Of 14 crystals that contain platinum, one is sought whose basal-plane phonon-limited resistivity at 300 K comes to 10.85 μΩ cm, within 0.40 μΩ cm. Each candidate is calculated in turn with PBEsol in the unnamed code. Earlier calculations give the Fermi velocity of each candidate:

```
candidate  structure  mean Fermi velocity (×10⁵ m/s)
Pt2SiGe         P4mm                            8.01
NiCu2Pt       I4/mmm                            3.16
AgPt          P4/nmm                            4.06
Pd3Pt         I4/mmm                            2.70
PdPtGe         I-4m2                            9.79
Al2PtRu       P4/mmm                            7.75
Ag2Pt      CdI2 type                            9.03
PtRhRu2       I4/mmm                            4.95
AuPt            R-3m                            6.35
Pt2Rh         I4/mmm                            3.71
PtRu          P4/nmm                            5.38
CuPt            R-3m                            7.40
PtRh3          P-6m2                            3.52
Cu2Pt      CdI2 type                            8.41
```

The search is guided by a trend seen in earlier results for crystals that contain platinum: where the Fermi velocity is higher, the basal-plane phonon-limited resistivity at 300 K is mostly lower.

The calculation for PdPtGe comes first and yields 7.70 μΩ cm. Too low, so the search moves to a lower Fermi velocity. The choice is Al2PtRu, with 7.75 ×10⁵ m/s, which gives 2.95 μΩ cm. For Al2PtRu, the result moved the wrong way. The Fermi velocity is therefore not the only guide. To raise the result, a crystal with a lower Fermi velocity is taken: Pd3Pt (2.70 ×10⁵ m/s). Its result is 10.57 μΩ cm. This is the crystal that was looked for, and the search stops here.